## Finding the pressure that gives SiSn3O8 (Cmmm) the wanted density

At what pressure does SiSn3O8 (Cmmm) reach a density of 6.46 g/cm³, within 0.02 g/cm³? To find out, I run calculations with rigid-ion Morse in LAMMPS 22 Jul 2025. The setup allows runs at 0, 5, 10, 15 and 20 GPa, with no settings in between or beyond these.

First run: at 5 GPa, the value is 6.58 g/cm³.

So far the result is too high. It is known that pressure raises the density. That points to 0 GPa as the next setting, and it gives 6.45 g/cm³.

The result is within the tolerance, so no further runs are needed. The search took two runs in total.